Finding the biaxial strain in the (111) plane that gives WS3 (ReO3 type) a chosen in-plane stress

We look for the biaxial strain in the (111) plane that gives WS3 (ReO3 type) an in-plane stress of 1.187 GPa, to within 0.300 GPa. Each run is a PBEsol calculation in GPAW. We may pick from -2.4, -1.2, +1.2 and +2.4 %. No other setting can be run.

First try: −2.4 %. This gives −2.690 GPa.

Our value is too low. Because more stretching needs more tensile stress, the search moves toward −1.2 %. That run gives −1.335 GPa.

Draw a straight line through the last two results. It hits the target at about +1.0 %. We run the nearest setting, +1.2 %, and get 1.306 GPa.

Close enough. The target of 1.187 GPa is reached, and the search ends after three runs.